Which of 12 crystals that contain zirconium has an effective hole mass of 2.02 mₑ, to within 0.08 mₑ? The effective hole mass is calculated for one candidate at a time, with PBEsol in VASP. The crystal structures had been relaxed with PBE before these calculations were carried out.

Earlier calculations give the minimum direct gap of each candidate, as listed in the table below.

\begin{tabular}{lrr}
\hline
candidate & structure & minimum direct gap (eV) \\
\hline
ZrSn2PbO6 & P4/mmm & 1.3 \\
ZrHf3O8 & P2/m & 3.6 \\
Lu4ZrSe4O4 & C2/m & 0.7 \\
Ba3ZrSn2O9 & P-3m1 & 2.6 \\
ZrHf3O8 & Cmmm & 3.6 \\
Y2ZrHgO6 & P2\_1/c & 2.4 \\
La2ZrPbO6 & R-3 & 2.7 \\
Zr2HfGeO8 & Imm2 & 2.0 \\
Ba2ZrTiO6 & P4/mmm & 2.2 \\
BaCaZr2O6 & I-42m & 3.6 \\
ZrTi3O8 & P2/m & 1.9 \\
MgZr4ZnO10 & Amm2 & 4.3 \\
\hline
\end{tabular}

Previous work on crystals that contain zirconium shows that a larger minimum direct gap mostly comes with a larger effective hole mass, which gives us a sensible order in which to try the candidates.

First, Y2ZrHgO6 is calculated, giving an effective hole mass of 1.54 mₑ. The value lies below the target, and the next choice is therefore Ba3ZrSn2O9, with a larger minimum direct gap of 2.6 eV. Its result is 1.09 mₑ. The result for Ba3ZrSn2O9 moved away from the target, against the rule of thumb, so the minimum direct gap is not all that matters. The search continues. To bring the value up, we pick a crystal with a larger minimum direct gap: ZrHf3O8 (P2/m), at 3.6 eV. This gives 2.00 mₑ. ZrHf3O8 (P2/m) meets the target with 2.00 mₑ, after three runs.